To find the biaxial strain in the (0001) plane that brings the volume per atom of BeTe (wurtzite) to 20.6 Å³, within a tolerance of 0.1 Å³, a sequence of GFN1-xTB calculations was run with tblite. In practice this question can only be addressed at -2.25, -1.5, -0.75 and 0 %, since these are the only settings at which runs are possible.

A calculation at 0 % provides the starting value of 21.4 Å³. The result so far was too high, and since stretching a crystal usually gives it more volume, the next run used −1.5 %, which gave 20.9 Å³.

A linear estimate based on the two latest runs gives roughly −2.40 %, and the calculation at the closest available setting, −2.25 %, returns 20.6 Å³. As this result falls within the tolerance around the target of 20.6 Å³, the search stopped at this point.

For reference, the table below lists every run discussed so far, arranged in the sequence in which it was performed.

| strain (%) | volume per atom (Å³) |
|---|---|
| 0 | 21.4 |
| −1.5 | 20.9 |
| −2.25 | 20.6 |